At which strain along [001] under uniaxial stress does the product of resistivity and mean free path of MgAu (CsCl type) reach 8.731 ×10⁻¹⁶ Ω m², within 0.006 ×10⁻¹⁶ Ω m²? We answer this with PBEsol calculations in VASP 6.6.1. The settings you can choose from are -2.4, -1.6, -0.8 and 0 %, and nothing in between can be run.

At −1.6 %, the first calculation gives 8.705 ×10⁻¹⁶ Ω m².

We are below the target. To find out which direction helps, we run at −0.8 % as well, which gives 8.734 ×10⁻¹⁶ Ω m².

This meets the target: at −0.8 % the result is 8.734 ×10⁻¹⁶ Ω m², after two runs in total.